Among 12 yttrium-doped crystals, the workflow seeks one with a change in volume per atom within 0.2 % of 2.4 %, calculating the change in volume per atom with PBEsol in VASP for one candidate at a time.

Each candidate's distance to the site's neighbours, as obtained in earlier calculations, is given here.

| candidate | crystal structure | defect | mean distance to neighbours (Å) |
|---|---|---|---|
| ZrHf3O8 | Pmm2 | Y-doped, cell of 24 atoms | 2.24 |
| LiLaSb2 | P4/nmm | Y-doped, cell of 32 atoms | 3.37 |
| Sr2ZrHfO6 | I4/m | Y-doped, cell of 30 atoms | 2.60 |
| BaO2 | I4/mmm | Y-doped, cell of 24 atoms | 2.55 |
| Sc9ZrIn2 | P4/mmm | Y-doped, cell of 24 atoms | 3.21 |
| BaSi2 | P6/mmm | Y-doped, cell of 36 atoms | 3.32 |
| HfWO4 | P4/mmm | Y-doped, cell of 24 atoms | 2.29 |
| ZrTiO4 | P2/c | Y-doped, cell of 24 atoms | 2.32 |
| SrAg2Si2 | I4/mmm | Y-doped, cell of 25 atoms | 3.29 |
| MgO | rock salt | Y-doped, cell of 54 atoms | 2.20 |
| Zr3Sn | Pm-3n | Y-doped, cell of 32 atoms | 3.29 |
| Hf2SiSnO8 | I-4m2 | Y-doped, cell of 24 atoms | 2.15 |

In earlier results on yttrium-doped crystals, distances to the site's neighbours and changes in volume per atom mostly move in opposite directions, a larger distance to the site's neighbours going with a smaller change in volume per atom. The search relies on this. Starting with Y-doped Zr3Sn, the result is 1.0 %. Next, with a smaller distance to the site's neighbours: Y-doped Sr2ZrHfO6 (2.60 Å), giving -1.1 %. Y-doped Sr2ZrHfO6 runs against the heuristic: its result lies further from the target. Other factors than distance to the site's neighbours matter, so the search continues. To raise the result, Y-doped MgO is tried, with a smaller distance to the site's neighbours of 2.20 Å. It gives 4.1 %. Linear estimate: distance to the site's neighbours of about 2.33 Å. Nearest remaining candidate: Y-doped ZrTiO4 (2.32 Å), giving 2.5 %. The crystal therefore meets the target 2.4 %, which completes the search.